Goal of this search: a mean nearest-neighbour distance of 2.2195 Å for YSc2N3 (P4/mmm), with a tolerance of 0.0020 Å. The setting varied is biaxial strain in the (100) plane. Calculations use LDA in Quantum ESPRESSO. We may pick from -1.5, -0.75, 0, +0.75 and +1.5 %. No other setting can be run.

Run one is at 0 %. It yields 2.2282 Å. We know that stretching a crystal usually moves its atoms apart. The current value is too high. This points to −0.75 % as the next setting. The result is 2.2197 Å. That is close enough to 2.2195 Å. The search stops after two runs.